# Which thickness of a film with (010) faces gives InCdAgSe3 (Cm) the wanted electron affinity

At which thickness of a film with (010) faces does the electron affinity of InCdAgSe3 (Cm) reach 4.31 eV, within 0.04 eV? PBEsol+D3(BJ) calculations in GPAW answer this. Structures come from a prior relaxation with HSE06. Only the settings 4.3, 6.4, 8.5 and 10.7 Å can be computed.

At 10.7 Å, the first run yields 4.57 eV. Starting from an end of the range gave a value that was too high. All remaining settings lie on one side, and 8.5 Å is next. The result is 4.44 eV. The last step went the right way but not far enough. The next run, further on at 6.4 Å, gives 4.33 eV. The result lies close enough to 4.31 eV, within the tolerance, and the search is complete.